Which of 14 crystals that contain indium has a minimum optical phonon frequency of 56 cm⁻¹, within 3 cm⁻¹? The minimum optical phonon frequency is calculated with PET-OMat-S in UPET, one candidate at a time. In the following table, the bulk modulus known from earlier calculations is shown for each candidate.

| candidate | bulk modulus (GPa) |
|---|---|
| LuIn2Pt (P4/mmm) | 86.6 |
| Al2Ga3In3P8 (P3m1) | 68.9 |
| InCuAu2 (I4/mmm) | 104.8 |
| ScIn3Pt2 (R3m) | 89.0 |
| InNiAu2 (Pmmm) | 126.4 |
| In2Ni2Bi (P3m1) | 71.2 |
| In4B4Sb5As3 (Pmm2) | 58.7 |
| Al2In5N7 (C2) | 136.5 |
| Al2GaInSb4 (Cm) | 44.0 |
| YSc2In2N5 (C2/m) | 165.2 |
| Al3InN4 (P-43m) | 172.5 |
| ScIn5N6 (P-4m2) | 122.3 |
| In5Cu3 (Pm) | 48.4 |
| In4Ni5Sn (Cm) | 85.8 |

For crystals that contain indium, a higher minimum optical phonon frequency has mostly been found together with a higher bulk modulus in earlier results, and candidates are chosen on this basis.

1. The first candidate is In4B4Sb5As3, and its minimum optical phonon frequency comes out as 21 cm⁻¹.
2. The value falls short of the target. Next, ScIn3Pt2 is chosen for its higher bulk modulus (89.0 GPa), and 55 cm⁻¹ is obtained.

The target, 56 cm⁻¹, is met by this crystal, which is therefore the one sought.